**Search among films with (0001) faces for a given ionisation energy**

The task is to find which of 13 films with (0001) faces has an ionisation energy of 5.25 eV, within 0.20 eV. Single-candidate runs with HSE06 in VASP 6.6.1 are used. Structures: relaxed with PBEsol prior to the calculations reported here.

Table: band gap of the candidates, from earlier calculations.

```
candidate         crystal structure                               film  band gap (eV)
Ge4Br(0001)                       –  13 Å, H-capped, Br at the surface          0.841
Sn3N4(0001)                  P6_3/m                              3.4 Å          2.294
Te(0001)                     P3_121                             11.9 Å          0.464
Na3Bi(0001)                P6_3/mmc                             19.3 Å          0.401
Mg3P2(0001)                   P-3m1                             13.0 Å          2.428
Al2S3(0001)                    R-3c                             10.9 Å          2.196
Ge4Cl(0001)                       –  13 Å, H-capped, Cl at the surface          0.859
Sc2O3(0001)                   P-3m1                             11.1 Å          5.669
Al3InO6(0001)                     –             9 Å, In at the surface          3.454
Ba9GaIn2N9(0001)                  –             8 Å, In at the surface          1.423
Al2O3(0001)                       –             9 Å, Al at the surface          6.466
Ge3N4(0001)                  P6_3/m                              7.7 Å          1.977
Ge4F(0001)                        –   13 Å, H-capped, F at the surface          0.842
```

In earlier results for films with (0001) faces, band gap and ionisation energy mostly rise together, with a larger band gap corresponding to a higher ionisation energy. Candidates are chosen accordingly.

Run 1: Ge4F(0001), ionisation energy 7.46 eV.

Since the result exceeds the target, the search turns to Na3Bi(0001), whose band gap is smaller, at 0.401 eV. Its result is 3.12 eV.

From the last two results, a linear estimate places the target at a band gap of about 0.617 eV. The candidate nearest to this is Te(0001), with a band gap of 0.464 eV. It gives 5.38 eV.

With a deviation from 5.25 eV inside the tolerance, this crystal is the one sought.